Here the biaxial strain in the (001) plane is varied until the mean nearest-neighbour distance of Al2RhIr (P4/mmm) comes to 2.572 Å, allowing 0.001 Å either way. Each run is an LDA calculation in GPAW. Only the following settings can be run: -1, 0, +1 and +2 %.

The first run, at −1 %, gives 2.556 Å. Here it helps to recall that stretching a crystal usually moves its atoms apart. The value is currently too low, so the next run uses +1 % and gives 2.571 Å. That counts as a match for the target, and the search is finished after two runs.